**Which of the crystals that contain silicon has the wanted elastic constant C11**

Among 8 crystals that contain silicon, a crystal with an elastic constant C11 of 363.7 GPa, within 9.0 GPa, is sought. Each elastic constant C11 comes from a PET-OMAD-S calculation in UPET, done one candidate after another.

Values of the volume per atom from earlier calculations are collected below for all candidates.

| candidate | structure | volume per atom (Å³) |
|---|---|---|
| CaAl2Si2 | P-3m1 | 20.6 |
| SnSiO4 | I4_1/amd | 10.7 |
| SiSn3Pb6 | R3m | 36.9 |
| Nb2SiC | R-3m | 13.9 |
| V2SiC | R-3m | 11.2 |
| TaSiGeC | R3m | 16.6 |
| Ti3SiB2 | P6_3/mmc | 12.8 |
| Ta2SiC | P4/mmm | 13.8 |

Guiding the choice here is a trend from earlier results for crystals that contain silicon, in which a larger volume per atom mostly comes with a lower elastic constant C11.

The search begins with V2SiC, which gives 275.1 GPa. SnSiO4 follows, as its volume per atom of 10.7 Å³ is smaller and the last result was too low. The result is 364.2 GPa. Here the result falls within the tolerance, identifying this crystal as the one looked for.